A search over the biaxial strain in the (001) plane for a desired mean nearest-neighbour distance in SiGe8Sn (Cm)

For SiGe8Sn (Cm), the biaxial strain in the (001) plane is to be found at which the mean nearest-neighbour distance equals 2.441 Å within 0.003 Å. To this end, a series of calculations is performed in the unnamed plane-wave code with PBEsol. Runs were possible at -1.5, 0, +1.5 and +3 % only, and the discussion below is confined to these settings.

Beginning at +1.5 %, the first run returns 2.464 Å. At -1.5 %, the calculation gives 2.433 Å. This setting was selected because the preceding value was too high and because stretching a crystal usually moves its atoms apart. As the target is enclosed by the results at -1.5 % and +1.5 %, the search continues at 0 %, which lies within this interval, and gives 2.450 Å. No available setting reproduces the target of 2.441 Å within the tolerance. The target lies between the results for the neighbouring settings -1.5 % and 0 %, yet neither is sufficiently close. The nearer of the two is -1.5 %, with 2.433 Å, and a linear interpolation between the two results reaches the target at approximately -0.8 %.

The entries below correspond to the runs just described and are given in the order of execution.

```json
[
  {"strain (%)": 1.5, "mean nearest-neighbour distance (Å)": 2.464},
  {"strain (%)": -1.5, "mean nearest-neighbour distance (Å)": 2.433},
  {"strain (%)": 0, "mean nearest-neighbour distance (Å)": 2.450}
]
```